This section describes a search among 12 crystals that contain nitrogen for a shear modulus of 90 GPa, within a tolerance of 3 GPa. Each candidate was calculated in turn with SevenNet-0 as implemented in SevenNet 0.13.0. From earlier calculations, the formation energy of each candidate is known. We list these values here.

| candidate | formation energy (eV/atom) |
|---|---|
| ScInN2 (P3m1) | −0.8332 |
| Al4Ga2As4PN (C222) | −0.4732 |
| Mg2SiGeN4 (Pc) | −0.9156 |
| Ti5NbN6 (P-3m1) | −1.6586 |
| Al2Ga3InAs4N2 (Cm) | −0.2489 |
| Ta2WCN2 (P3m1) | −0.4763 |
| ZrHfMo2N4 (Pmm2) | −0.9512 |
| YScN2 (P4/nmm) | −1.7970 |
| TiSiN2O (Cc) | −1.7666 |
| AlGaN2O8 (C2) | −0.8192 |
| Zr3HfN4 (Cmmm) | −1.7323 |
| In6PN5 (Cm) | 0.1063 |

In earlier results for crystals that contain nitrogen, the formation energy and the shear modulus mostly move in opposite directions, so that a higher formation energy goes with a lower shear modulus. We use this to pick candidates.

A first calculation for YScN2 gives 101 GPa. Since the result is too high, we moved to a higher formation energy and calculated Ti5NbN6 (−1.6586 eV/atom), obtaining 123 GPa. For Ti5NbN6, the value moved away from the target instead of toward it. Clearly the formation energy is not the only factor, but the search goes on. Since the result is too high, we moved to a higher formation energy and calculated ZrHfMo2N4 (−0.9512 eV/atom), obtaining 91 GPa. With this result, the crystal is identified after three runs.